Locating the biaxial strain in the (001) plane that sets the mean nearest-neighbour distance of AlAs (zinc blende)

The question was at which biaxial strain in the (001) plane the mean nearest-neighbour distance of AlAs (zinc blende) comes to 2.4241 Å, within 0.0020 Å. We answered it with LDA calculations in SIESTA. Only the settings -4.5, -3, -1.5 and 0 % can be computed.

The starting point was 0 %, which gave 2.4497 Å. So far the result is too high. It is known that stretching a crystal usually moves its atoms apart. The search therefore moves to −1.5 %. There the value is 2.4375 Å. From the last two runs, a linear estimate puts the target at about −3.1 %. The run at the nearest setting, −3 %, yielded 2.4254 Å. This lies within the tolerance of the target value. No further runs are needed.